Which biaxial strain in the (0001) plane brings the strain normal to the plane of In4Te2SeS (P3m1) to -0.6 %, within 0.1 %? PBE+D3(BJ) calculations in GPAW give the answer. Runs are possible only at -1.5, -0.75, +0.75 and +1.5 %.

The search starts at -1.5 %, which gives 1.1 %. Because a crystal that is stretched in a plane usually gets thinner across it, a value that is too high points to +0.75 % as the next setting. It gives -0.6 %. With this result inside the tolerance, the search is complete.